This section asks which biaxial strain in the (0001) plane gives Mn3Sn (P6_3/mmc) a volume per atom of 12.940 Å³, within 0.020 Å³. Each run is a PET-OMat-S calculation in UPET. We can run calculations at -0.8, 0, +0.8 and +1.6 %, and at no other settings.

A first calculation at 0 % yields 13.095 Å³. So far the value is too high. Since stretching a crystal usually gives it more volume, the next run moves to the side that this points to, with -0.8 %, and gives 12.934 Å³. This meets the tolerance, and the search ends here, having taken two runs in total. An interpolation between the runs places the exact value of 12.940 Å³ at roughly -0.770 %.